The question is at which pressure the density of Ba2Zr3PbO9 (P4/mmm) equals 7.07 g/cm³, to within 0.02 g/cm³. It is answered by PBEsol calculations carried out in the unnamed plane-wave code. Runs are available only at the following settings: 0, 2.5, 5, 7.5 and 10 GPa.

Starting at 0 GPa, the result is 6.88 g/cm³.
As pressure raises the density, a value that is too low indicates on which side to continue. The next run uses 5 GPa and yields 7.08 g/cm³.
This meets the target within the tolerance, which concludes the search.